### Searching among crystals of space group P-3m1 that contain nickel for a chosen density

Our question is which of 10 crystals of space group P-3m1 that contain nickel has a density of 7.73 g/cm³, allowing a tolerance of 0.10 g/cm³. We calculate the density with SevenNet-0 in SevenNet 0.13.0, one candidate after another. The following table lists the candidates together with their mean atomic mass, which is already known.

```
candidate,mean atomic mass (u)
Li2CoNiO4,24.4
Ga3Ni2,65.3
Na2CoNiO4,28.5
CoNiP2,44.9
Al2Ni,37.6
K2CoNiO4,32.5
BeAl2Ni3,39.8
Co2NiSi6,38.3
NiAuSn2,123.3
NaLiNi4O6,30.1
```

We can let earlier results guide the search. Among crystals of space group P-3m1 that contain nickel, those with a higher mean atomic mass have mostly also shown a higher density.

We begin with Al2Ni, whose density comes out as 4.52 g/cm³. To bring the value up toward the target, we pick a crystal with a higher mean atomic mass, namely Ga3Ni2 with 65.3 u. It yields 7.69 g/cm³. With this result we have found the crystal we were after, and no further calculations are needed. In total, the search for 7.73 g/cm³ took two runs.